## The volume per atom of SrHfO3 (P4/mbm) as a function of strain along [110] under uniaxial stress

For SrHfO3 (P4/mbm), which strain along [110] under uniaxial stress brings the volume per atom to 13.56 Å³, give or take 0.01 Å³? We find out by running CHGNet 0.3.0+D3(BJ) in the chgnet package. Keep in mind that the runs are limited to -1.5, -0.75, 0, +0.75 and +1.5 %.

A first run at 0 % comes out at 13.69 Å³. We are too high at the moment. Recall that stretching a crystal usually gives it more volume. Following that, we try -1.5 % next, which gives 13.56 Å³. That is within the tolerance, so the search ends here after two runs.